We're searching for the biaxial strain in the (0001) plane that gives YOs2 (P6_3/mmc) a volume per atom of 17.735 Å³, plus or minus 0.050 Å³, by running r2SCAN in VASP at several settings. We can only run the calculation at a fixed set of settings, namely -4.5, -3, -1.5 and 0 %.

At 0 %, the first calculation comes out at 17.881 Å³. The value so far is too high. We know that stretching a crystal usually gives it more volume, so the next setting should lie on the side that corrects this. That points to -3 %, which gives 17.334 Å³.

Using a straight line through the two latest runs, we'd expect the target at about -0.8 %. We run the nearest setting, -1.5 %, and get 17.620 Å³. Neither -1.5 % nor 0 % gives a result within the tolerance of the goal, even though 17.735 Å³ lies between them and they are neighbours. The closer one is -1.5 %, which gives 17.620 Å³. Interpolating linearly between the two results, we would expect to reach the target at about -0.8 %.